# Tuning the volume per atom of Au3Ge (Fm-3m) by pressure

For Au3Ge (Fm-3m), which pressure gives a volume per atom of 16.430 Å³ within 0.080 Å³? Calculations with r2SCAN in GPAW 26.7.0 decide. Runs can be made only at 0, 5, 10 and 15 GPa.

First result, at 0 GPa, is 18.041 Å³. It is known that pressure lowers the volume per atom. With the value too high, the search moves to 10 GPa, which gives 16.895 Å³.

Estimate (straight line, last two runs): 14.1 GPa. Available setting closest to it: 15 GPa, with 16.463 Å³. This is within the tolerance, and the search ends.